The task is to find which of 9 crystals of space group Immm has a density of states near the Fermi level of 0.5 states/eV per atom, within 0.1 states/eV per atom. The density of states near the Fermi level is calculated for one candidate at a time, with PW91 in FLEUR MaX-R8.1. These calculations start from structures relaxed with PBE. The following table gives the mean atomic mass of each candidate, known beforehand.

| candidate | mean atomic mass (u) |
|---|---|
| Ni2Ru3 | 84.1 |
| Al2CuAg2 | 66.7 |
| Fe3Ni2 | 57.0 |
| Al2Ni | 37.6 |
| Zr3CN2 | 52.3 |
| MoB4 | 27.8 |
| VNi2 | 56.1 |
| InNi2Sb | 88.5 |
| TiNbSi2 | 49.2 |

Among crystals of space group Immm, a higher mean atomic mass mostly goes with a higher density of states near the Fermi level. The search uses this to pick candidates. The first run is for VNi2. It gives 0.9 states/eV per atom. Too high a value calls for a lower mean atomic mass. The next candidate is Al2Ni, at 37.6 u. The result is 0.3 states/eV per atom. By a straight line through the last two points, the target lies near a mean atomic mass of 43.8 u. Of the candidates left, TiNbSi2 is closest, with 49.2 u. It yields 0.5 states/eV per atom. This is within the tolerance. This crystal is the one sought.